The volume per atom of Cs2HgGeBr6 (P4/mmm) should come to 33.0 Å³ (tolerance 0.1 Å³). The biaxial strain in the (001) plane is varied, and each setting is calculated with PBEsol in VASP. Calculations are limited to -3, -2, -1 and 0 %.

Starting at 0 %, the calculation gives 33.4 Å³.

Current value too high. As stretching a crystal usually gives it more volume, -2 % is the setting to try now. It gives 32.6 Å³.

A straight line through the last two runs reaches the target at about -1.0 %. The nearest available setting is -1 %, which gives 33.0 Å³.

Close enough to 33.0 Å³. Stopped after three runs.